**The Young's modulus of crystals that contain indium: locating a match**

Which of 11 crystals that contain indium has a Young's modulus of 56.1 GPa, within 8.0 GPa? We calculate the Young's modulus one candidate at a time with PBEsol in the unnamed code.

We start from the mean nearest-neighbour distance of the candidates, which earlier calculations provide and the following table shows.

```json
[
  {"candidate": "GaInTe2", "structure": "I4/mcm", "mean nearest-neighbour distance (Å)": 2.83},
  {"candidate": "Sc4AlGaIn4N10", "structure": "Pm", "mean nearest-neighbour distance (Å)": 2.21},
  {"candidate": "In2AsN", "structure": "P-4m2", "mean nearest-neighbour distance (Å)": 2.36},
  {"candidate": "Ca2In3As3", "structure": "P4mm", "mean nearest-neighbour distance (Å)": 2.97},
  {"candidate": "Al2In2SbP3", "structure": "Amm2", "mean nearest-neighbour distance (Å)": 2.46},
  {"candidate": "La4InTe3", "structure": "I4/mmm", "mean nearest-neighbour distance (Å)": 3.20},
  {"candidate": "In5BP6", "structure": "Cm", "mean nearest-neighbour distance (Å)": 2.30},
  {"candidate": "In2O3", "structure": "R-3c", "mean nearest-neighbour distance (Å)": 2.13},
  {"candidate": "InN", "structure": "rock salt", "mean nearest-neighbour distance (Å)": 2.32},
  {"candidate": "Al2GaIn2Sb5", "structure": "R3m", "mean nearest-neighbour distance (Å)": 2.69},
  {"candidate": "Al2GaInSb4", "structure": "R3m", "mean nearest-neighbour distance (Å)": 2.67}
]
```

Earlier results on crystals that contain indium guide the search. In that group, crystals whose mean nearest-neighbour distance is larger mostly have a lower Young's modulus.

The first candidate is Al2GaInSb4, and its Young's modulus comes out as 67.9 GPa. Too high, so we turn to a larger mean nearest-neighbour distance and pick Al2GaIn2Sb5 (2.69 Å). The result is 63.2 GPa. The result satisfies the target 56.1 GPa, so the search ends here. It takes two runs.